The task is to find which of 13 crystals of four elements has a formation energy of −2.9289 eV/atom, within 0.0700 eV/atom. We shall calculate the formation energy with PBEsol+D3 in SIESTA 5.4.2, taking one candidate after another.

The table below lists the mean atomic mass of each candidate, which is already known.

```
candidate,structure,mean atomic mass (u)
SiGe2SnO8,P-1,35.00
AlGa3In2N6,P31m,45.82
Al6Sb2As3P,Pmm2,55.10
LaB2ClO4,P-1,32.50
Rb2GeSnBr6,P4/mmm,84.17
Al6SbAs2P3,Cm,43.87
K2BiSbO6,R3,50.49
Mg2ZnCdO4,Pm,36.30
Mg4CdSe4S,Imm2,55.76
Bi2Sb2Te3Se3,Pm,128.12
Mg3Zn2CdO6,Cm,34.34
AgBiPCl,R3m,95.82
In6Sb2As3P,Pmm2,99.02
```

For crystals of four elements, earlier results suggest that the formation energy is mostly higher where the mean atomic mass is higher. This is our guide in choosing the next candidate.

The first candidate is Mg4CdSe4S. Its formation energy comes out as −1.1420 eV/atom. The result is above the target, so the next candidate should have a lower mean atomic mass. We choose LaB2ClO4, with 32.50 u, and get −2.9507 eV/atom. This lies within the tolerance, so we have found our crystal after two runs.